**Determination of the pressure required for a given band gap of NbCl3O (P4_2/mnm)**

We determine the pressure for which the band gap of NbCl3O (P4_2/mnm) comes to 2.707 eV, within 0.008 eV, by a sequence of calculations with r2SCAN+D3(BJ) in VASP. At settings other than 0, 1.5, 3 and 4.5 GPa, no runs could be done.

A first run is made at 0 GPa. It gives 2.766 eV.

Since the search began at an end of the range and the result there is too high, only one side of the range is left to examine. The calculation at 3 GPa gives 2.650 eV.

A straight line through the last two runs reaches the target at about 1.5 GPa. The nearest available setting is 1.5 GPa, which gives 2.701 eV.

This lies within the tolerance, and the search ends after three runs.